Which of 13 crystals of space group R3m reaches an elastic constant C13 of 50 GPa, within 1 GPa? We answer this with Stillinger-Weber in LAMMPS, calculating one candidate at a time.

Earlier calculations give the volume per atom of each candidate, listed below.

```
candidate,volume per atom (Å³)
Zn3CdHgS5,21.735
Cd7Se3S4,26.027
Zn3Hg2Se3S2,23.669
Cd4HgTe4Se,32.596
Zn2Cd2HgS5,22.722
Zn4CdTe2Se3,25.834
Zn3CdSeS3,21.849
Hg5Te2Se3,30.283
Zn3Cd2Te2S3,24.982
Cd5TeSeS3,27.036
Zn3Cd2Te5,30.482
Zn5Te4Se,27.195
Zn3CdSe2S2,22.465
```

For crystals of space group R3m, earlier results link a larger volume per atom to a lower elastic constant C13 in most cases, and the choice of the next candidate follows this trend.

Zn3CdSeS3 comes first and gives an elastic constant C13 of 54 GPa. The result exceeds the target. We pick Zn3Hg2Se3S2, with a larger volume per atom of 23.669 Å³, and obtain 47 GPa. A linear estimate through the last two results gives a volume per atom of about 22.889 Å³ for the target. Zn2Cd2HgS5, at 22.722 Å³, comes closest among those left and yields 50 GPa. This crystal reaches the target of 50 GPa within the tolerance, and the search stops.